My goal was an entropy at 298 K of 31.76 J/(K·mol of atoms) for Pt (fcc), within 0.50 J/(K·mol of atoms), by adjusting the share of Pt replaced by Rh. I did the calculations in UPET at the PET-OMAD-S level. Of all the settings, only 0, 25, 50, 75 and 100 % are open to me for runs.

Starting at 0 %, I got a value of 40.34 J/(K·mol of atoms). The value from my first run was too high, and that run had used the last setting available in that direction. That left one side only, so I tried 50 % and got 34.11 J/(K·mol of atoms). Following a straight line through the last two results, I expected the target near 69 %. So I tried 75 %, the nearest setting, and got 31.88 J/(K·mol of atoms). This is close enough to 31.76 J/(K·mol of atoms), and the search ended with that run.

For reference, this table lists every run from above in the order it was made.

| share replaced (%) | entropy at 298 K (J/(K·mol of atoms)) |
|---|---|
| 0 | 40.34 |
| 50 | 34.11 |
| 75 | 31.88 |